The question here is at which pressure the density of states near the Fermi level of ReMoS4 (P-6m2) reaches 0.454 states/eV per atom, within 0.006 states/eV per atom. Calculations with PBE+D3(BJ) in VASP answer it. Keep in mind that we can only run the calculations at 0, 2, 4 and 8 GPa, so the answer has to be one of those settings.

A first run at 0 GPa gives 0.575 states/eV per atom.

Starting at an extreme setting has a useful consequence here: the value was too high, so every remaining candidate lies on the same side. The next run used 4 GPa and returned 0.491 states/eV per atom.

That step went the right way but not far enough, so the next run is at 8 GPa, further on. It gives 0.453 states/eV per atom.

This is close enough to the target of 0.454 states/eV per atom, and the search ends after three runs.